For Ge2TeS (P4/mmm), the lattice parameter a is to be brought to 3.950 Å within 0.006 Å by choosing the pressure. Runs use PBE in VASP. The choice is restricted to 0, 1.5, 3 and 6 GPa.

First run at 1.5 GPa: the result is 4.040 Å. The value so far is too high. Since pressure usually shortens the lattice parameters, the next setting is 3 GPa, on the side this points to. It gives 4.008 Å. On a linear estimate the target lies at about 5.7 GPa. The nearest setting that can be used is 6 GPa. It gives 3.951 Å. That meets the target of 3.950 Å within the tolerance, so no further runs are needed.